The question was which of 8 films that contain aluminium had an ionisation energy of 5.0 eV, within 0.1 eV. We calculated the ionisation energy one candidate at a time, with PBE+D3(BJ) in GPAW. The structures we used had already been relaxed with PBEsol, a different method from the one used here.

Earlier calculations had already given us the band gap of all the candidates. They are listed here.

| candidate | crystal structure | film | band gap (eV) |
|---|---|---|---|
| AlGa2As2P(11-20) | P3m1 | 4.0 Å | 1.8 |
| AlGa2BAs4(11-20) | P3m1 | 5.8 Å | 0.2 |
| Al2InAsP2(100) | Imm2 | 4.0 Å | 2.0 |
| AlGaInP3(010) | Imm2 | 5.9 Å | 0.4 |
| Al2GaAs2P(11-20) | P3m1 | 7.9 Å | 1.1 |
| AlP(110) | zinc blende | 9.7 Å | 1.0 |
| AlIn4Sb3As2(010) | Cm | 8.9 Å | 1.0 |
| AlGa4InAs2P4(010) | Cm | 17.8 Å | 0.8 |

Among films that contain aluminium, earlier results showed a larger band gap mostly going with a higher ionisation energy, and that guided which candidate we picked. The search began with Al2GaAs2P(11-20), at 5.3 eV. To bring the value down, the next pick had a smaller band gap. It was AlGaInP3(010), whose band gap was 0.4 eV, and the result was 5.3 eV. The value was too high. Next came AlGa2BAs4(11-20), a crystal with a smaller band gap (0.2 eV), and it gave 5.0 eV. This was the crystal we wanted, so we stopped there.